Longitudinal speed of sound among crystals that contain antimony

Given 15 crystals that contain antimony, we look for one whose longitudinal speed of sound equals 5.56 km/s within 0.10 km/s, calculating candidates one by one with PET-OMAD-S in UPET. For each candidate, the mean nearest-neighbour distance from earlier calculations is:

| candidate | structure | mean nearest-neighbour distance (Å) |
|---|---|---|
| Al4SbAs2P | P-42m | 2.4506 |
| In5Sb2P3 | Imm2 | 2.5953 |
| AlB2SbAs2 | P3m1 | 2.2008 |
| CaMg2SbN | P4/mmm | 2.4068 |
| Al2InSb3 | Imm2 | 2.6869 |
| Sn4SbAs3 | Pm-3m | 2.9071 |
| GaB2SbAs2 | I-4m2 | 2.2075 |
| MgAuSb | half-Heusler | 2.7939 |
| Al2Ga2SbAs3 | Pm | 2.4794 |
| KZnSb | P4/nmm | 2.9898 |
| InAlSb2 | I-42d | 2.7055 |
| LuScBiSb | R3m | 2.9521 |
| Sr3Zn6Sb5As | P31m | 2.7299 |
| AlIn6Sb7 | I-4m2 | 2.7905 |
| Li2YSbSe4 | P2/m | 2.7991 |

For crystals that contain antimony, earlier results indicate that the longitudinal speed of sound is mostly lower where the mean nearest-neighbour distance is larger. The choice of candidates follows this trend.

Start with Al2InSb3. The result is 4.03 km/s. The result is below target, so a smaller mean nearest-neighbour distance is called for. GaB2SbAs2 has 2.2075 Å and comes out at 5.55 km/s. The result meets the target of 5.56 km/s, so this is the crystal that was looked for.